The task is to find the biaxial strain in the (001) plane at which the volume per atom of GaIn3N4 (Pm) reaches 14.592 Å³, within 0.030 Å³. PBE calculations in Quantum ESPRESSO provide the answer. The available runs cover -1.5, -0.75, 0, +0.75 and +1.5 % and no settings in between.

We start at -0.75 % and obtain 14.723 Å³. The current result is too high, and stretching a crystal usually gives it more volume. The search therefore tries -1.5 % next and obtains 14.589 Å³. That result meets the tolerance, and the search ends after two runs.